Among 10 crystals that contain niobium, a crystal is sought with a formation energy of -2.72 eV/atom, within a tolerance of 0.09 eV/atom. The formation energy of each candidate is calculated in turn with PBEsol, using VASP 6.6.1.

The candidates, together with their mean nearest-neighbour distances from earlier calculations, are listed below.

```
candidate,structure,mean nearest-neighbour distance (Å)
TiNb2VO8,C222,1.971
NbMoSi4,C2/m,2.625
Nb2O5,Pmmn,1.862
NbN,zinc blende,2.044
TaNb2VN4,P3m1,2.166
NbMoC,P4/nmm,2.102
Ta2NbN3,R32,2.212
TaNb4C5,P-6m2,2.256
Li3TaNb2O9,Cm,1.905
BaCaZrNbO6,Amm2,2.141
```

Among crystals that contain niobium, a larger mean nearest-neighbour distance has in earlier results mostly gone together with a higher formation energy. The search draws on this tendency.

1. Li3TaNb2O9 is calculated first and gives -2.62 eV/atom.
2. Since the value exceeds the target, the next candidate should have a smaller mean nearest-neighbour distance. The choice falls on Nb2O5 (1.862 Å), which gives -2.76 eV/atom.

This identifies the crystal sought, and the search concludes after two runs.